Among 15 crystals that contain strontium, one with a transverse speed of sound of 4.0 km/s is sought. The tolerance is 0.1 km/s. Calculations use HSE06 in the unnamed code and cover one candidate per run.

The candidates and their known mean atomic masses are as follows.

\begin{tabular}{lr}
\hline
candidate & mean atomic mass (u) \\
\hline
SrPbO3 (cubic perovskite) & 69 \\
Sr2NiCuAs2 (P-6m2) & 75 \\
Sr6SiGeO2 (P4/mmm) & 66 \\
Sr4CaO5 (I4/m) & 47 \\
BaSrO2 (P-6m2) & 64 \\
BaSr3Sb2O (I4mm) & 94 \\
Sr4MnCuO6 (C2/m) & 47 \\
BaSrAgSbO6 (I-4) & 55 \\
BaSrLi2Bi2 (P-3m1) & 109 \\
SrCuAgGe2 (I-4m2) & 81 \\
SrYFe2O5 (P4/mmm) & 41 \\
SrCuAuGe2 (I-4m2) & 99 \\
Sr2ZrPdO6 (Fm-3m) & 47 \\
SrPdGe3 (I4mm) & 82 \\
SrMnSO6 (P312) & 30 \\
\hline
\end{tabular}

Among crystals that contain strontium, a higher mean atomic mass mostly goes with a lower transverse speed of sound. Earlier results show this. The search uses it as a guide. SrPbO3 is calculated first. It gives 3.1 km/s. The value lies below the target. So the next candidate should have a lower mean atomic mass. SrYFe2O5 is chosen, at 41 u. Its result is 3.7 km/s. The result falls short. The search moves to a lower mean atomic mass. The candidate is SrMnSO6, at 30 u. The result is 4.0 km/s. This is the crystal looked for. The search concludes.